Which of the crystals with the rutile structure that contain oxygen has the wanted elastic constant C44

Here is how I searched 8 crystals with the rutile structure that contain oxygen for an elastic constant C44 of 116 GPa, within 2 GPa. The runs used PET-OMat-S in UPET, one candidate at a time.

The table lists the mean nearest-neighbour distance of every candidate. These values come from earlier calculations.

```json
[
  {"candidate": "ZrO2", "mean nearest-neighbour distance (Å)": 2.116},
  {"candidate": "TiO2", "mean nearest-neighbour distance (Å)": 1.962},
  {"candidate": "HfO2", "mean nearest-neighbour distance (Å)": 2.095},
  {"candidate": "SiO2", "mean nearest-neighbour distance (Å)": 1.774},
  {"candidate": "GeO2", "mean nearest-neighbour distance (Å)": 1.899},
  {"candidate": "SnO2", "mean nearest-neighbour distance (Å)": 2.091},
  {"candidate": "NbO2", "mean nearest-neighbour distance (Å)": 2.044},
  {"candidate": "RuO2", "mean nearest-neighbour distance (Å)": 1.955}
]
```

Earlier results help here. For crystals with the rutile structure that contain oxygen, those with a larger mean nearest-neighbour distance mostly show a lower elastic constant C44. So the mean nearest-neighbour distance guides the search.

1. The first candidate was ZrO2. Its elastic constant C44 came out at 91 GPa.
2. The result was below the target. So I went to a smaller mean nearest-neighbour distance and chose NbO2 (2.044 Å). That gave 82 GPa.
3. That didn't follow the rule. The result for NbO2 moved away from the target, so more than mean nearest-neighbour distance matters here. I kept going. Since the value is too low, we choose TiO2, whose mean nearest-neighbour distance is smaller at 1.962 Å. Its result is 116 GPa.

That matches 116 GPa within the tolerance. This is the one. It took three runs.